At which share of B replaced by Al does the band gap of GaBP2 (R3m) reach 0.5 eV, within 0.1 eV? We answer this with PBE calculations in VASP. The workflow accepts only 0, 33.3, 66.7 and 100 % as settings, so the answer has to come from this list.

We start at 100 % and get 1.6 eV.

Our first run sits at an extreme setting, and its value comes out too high. Only settings on one side remain, so we try 66.7 % next, which gives 1.2 eV.

From the last two runs, a linear estimate gives about 8 %. The nearest setting we can use is 0 %, and it gives 0.5 eV.

With this result inside the tolerance, the search is complete.